The aim of this part of the work was to locate the biaxial strain in the (100) plane for which the density of HfSe2 (P2_1/c) equals 8.08 g/cm³ within a tolerance of 0.02 g/cm³. The calculations were carried out with PBE in the unnamed code. Since runs are possible only at -2, -1, 0, +1 and +2 %, the answer is restricted to these values.

An initial calculation at 0 % yields 7.86 g/cm³.

It is known that stretching a crystal usually lowers its density. As the current result was too low, this pointed to -2 % as the next setting, and the run there gave 8.07 g/cm³. This is close enough to the target of 8.08 g/cm³ to fall within the tolerance, which ended the search.